# Which pressure gives LuNbO4 (P-4m2) the right minimum direct gap

So, for LuNbO4 (P-4m2): which pressure brings its minimum direct gap to 2.61 eV, to within 0.01 eV? We'll work it out with r2SCAN, using VASP. Before any of this, the crystal structures were relaxed using PBE. Keep in mind that the choices are 0, 5, 10, 15 and 20 GPa. We can't do a run at any other setting.

First try: 0 GPa, which gives 2.44 eV. Here the first run already used the outermost setting and landed too low. With only one side left to try, we take 10 GPa, and the result is 2.54 eV.

The linear estimate from the last two runs puts the target at about 17.0 GPa. At 15 GPa, the nearest option, we get 2.58 eV. A linear estimate based on the last two runs says about 18.7 GPa. The nearest setting we have is 20 GPa, giving 2.61 eV. This result meets the target within the tolerance, and with four runs made, we're finished.